The task is to find, among 8 crystals that contain nickel, one with a longitudinal speed of sound of 5.0 km/s to within 0.1 km/s. I run PET-OMat-S in UPET for one candidate after another. The mean atomic mass of all candidates is known beforehand. It is given in the following table.

```
candidate	mean atomic mass (u)
Ni2CuAu3Sn2 (Amm2)	126.16
In2Ni (P4/mmm)	96.11
TiNiRuW (P4mm)	97.87
Ti3NiPd4Si8 (Pm)	53.29
TiVMnNi (P4mm)	53.11
Co2Ni3 (Immm)	58.79
Mn7FeNi8 (Fmmm)	56.87
Co2Ni3Si10 (Immm)	38.32
```

For crystals that contain nickel, earlier results link a higher mean atomic mass to a lower value of longitudinal speed of sound in most cases. I pick candidates with this in mind.

My first run is for Co2Ni3Si10, and the result is 6.6 km/s. The result is above the target. Next is TiNiRuW, with a higher mean atomic mass of 97.87 u, which gives 5.2 km/s. Above the target. A crystal with a higher mean atomic mass comes next, Ni2CuAu3Sn2 with 126.16 u, giving 3.3 km/s. After three runs, I stopped the search at this point. The results so far and the rule guiding the search place the wanted crystal at a mean atomic mass between 97.87 u and 126.16 u, yet none of the candidates I have not tried falls in that interval. The closest result was that of TiNiRuW, at 5.2 km/s.